Sought is the biaxial strain in the (001) plane that brings the mean nearest-neighbour distance of ZrO2 (I4_1/amd) to 2.1140 Å, to within 0.0020 Å, as calculated with rigid-ion Morse in LAMMPS. Only the following settings are available: -1, 0, +1 and +2 %.

To begin, 0 % is tried, giving 2.0890 Å. So far the result is too low, and stretching a crystal usually moves its atoms apart. This points to +1 % as the next setting. It gives 2.1054 Å. Right direction, too short a step: +2 % is tried next and gives 2.1134 Å. That result is close enough to the target of 2.1140 Å, and the search stops after three runs.